# Target transverse strain for LaCu3Pt2 (P6/mmm): a search over the strain along [1-100] under uniaxial stress

At which strain along [1-100] under uniaxial stress does the transverse strain of LaCu3Pt2 (P6/mmm) come to 0.54 %, within 0.05 %? I answered this with calculations using r2SCAN in VASP. Only -1.6, -0.8, +0.8 and +1.6 % can be used as settings.

Starting at +1.6 %, I obtain -0.52 %. I found the value to be too low. As a crystal that is stretched in one direction usually shrinks across it, the next setting to try was +0.8 %, and it gave -0.26 %. A straight line through the last two runs reaches the target at about -1.66 %. The nearest available setting is -1.6 %, which gives 0.54 %. The value is within the tolerance, so the search was complete after three runs.